**Search for a specified minimum direct gap in crystals that contain tin**

This section identifies which of 12 crystals that contain tin reaches a minimum direct gap of 0.989 eV to within 0.020 eV. Each candidate is calculated in turn with LDA in PySCF. All structures used here were relaxed beforehand with PBE+D3(BJ).

The mean atomic mass, known beforehand for all candidates, is given in the table below.

```
candidate         mean atomic mass (u)
SnSeS (C2/m)                        77
PtSnS4 (P-3m1)                      74
MgSnO2 (P4mm)                       44
Sn2SeS3 (P-3m1)                     69
SnSeS (P6_3mc)                      77
Sn3PbO4 (P4mm)                      78
Sn2SeS3 (Cm)                        69
Sn3Se4S2 (P3m1)                     82
Sn4Se3S5 (Pm)                       73
SnSeS (Cm)                          77
Sn3Se4S2 (P-3m1)                    82
Sn3Se5S (P3m1)                      87
```

Earlier results for crystals that contain tin link a higher mean atomic mass to a smaller minimum direct gap in most cases, and the candidates are chosen accordingly.

1. For SnSeS (Cm), the first candidate, the minimum direct gap comes out as 0.635 eV.
2. To raise the result, we select Sn2SeS3 (Cm), with a lower mean atomic mass of 69 u. Its value is 0.992 eV.

This crystal is therefore the one sought, found after two runs.